**Candidate search for a specified volume per atom among crystals of space group R-3m**

Among 14 crystals of space group R-3m, a crystal with a volume per atom of 14.364 Å³, within 0.500 Å³, was sought. Candidates were calculated one after another using PBEsol in VASP. Each candidate is listed below with its mean atomic mass, which was known before the search.

```
candidate   mean atomic mass (u)
Ga4C3                       45.0
Al2FeCo4Mo                  55.2
ScVAs2                      61.4
FeS                         44.0
Sb4C3                       74.7
Na6BiP                      47.2
YAuO2                       79.5
NaAg4Sn2                    98.8
Co2Ni3Si10                  38.3
HfV2B6                      38.4
Ag2TeSe                    105.6
NbMoN2                      54.2
MnNi2Pt                     91.9
Ta2SiC                     100.5
```

For crystals of space group R-3m, earlier results indicated that volume per atom mostly rose with mean atomic mass, with a higher mean atomic mass giving a larger volume per atom. Candidates were chosen accordingly.

Starting with NbMoN2, the result was 10.191 Å³. Since the last result fell short of the target, Sb4C3 was tried next, as its mean atomic mass of 74.7 u was higher. It gave 18.314 Å³. A straight line through the last two results gave about 64.7 u for the mean atomic mass at the target. The candidate left closest to this was ScVAs2, at 61.4 u, and it gave 17.719 Å³. The result was above the target, so the next candidate had a lower mean atomic mass. This was Al2FeCo4Mo (55.2 u), which gave 11.774 Å³. The search ended without a match. Based on the results so far and the rule that guided the search, the wanted crystal was expected to have a mean atomic mass between 55.2 u and 61.4 u, but none of the untried candidates fell in that range. The closest result was that of Al2FeCo4Mo, at 11.774 Å³.